The task is to find, among 10 films with (100) faces, a crystal whose ionisation energy is 9.17 eV, to within 0.20 eV. Each candidate is calculated in turn with r2SCAN in VASP.

The following table shows the mean nearest-neighbour distance of the candidates, as found in earlier calculations.

\begin{tabular}{lrrr}
\hline
candidate & crystal structure & film & mean nearest-neighbour distance (Å) \\
\hline
TiGeO4(100) & P-42\_1m & 6.8 Å & 1.8459 \\
Al2O3(100) & C2/m & 17.2 Å & 1.7834 \\
La2BiN(100) & P4/nmm & 9.5 Å & 2.5299 \\
Al5AsP4(100) & Imm2 & 3.9 Å & 2.2928 \\
YSc4N5(100) & I4/m & 14.4 Å & 2.1713 \\
Cd2SeS(100) & Pmn2\_1 & 8.6 Å & 2.5251 \\
ZnCd2SeS2(100) & I-4m2 & 6.1 Å & 2.4327 \\
B2Te5(100) & I4/m & 11.5 Å & 2.3592 \\
AlGa2Sb3(100) & Imm2 & 4.3 Å & 2.6083 \\
SiO2(100) & rutile & 8.4 Å & 1.7282 \\
\hline
\end{tabular}

Among films with (100) faces, earlier results show a general pattern: where the mean nearest-neighbour distance is larger, the ionisation energy is mostly lower. This helps guide the search.

For the first candidate, TiGeO4(100), the ionisation energy is 8.36 eV. Below the target: a smaller mean nearest-neighbour distance is needed, and SiO2(100), at 1.7282 Å, gives 9.10 eV. This crystal therefore meets the target, and the search stops after two runs.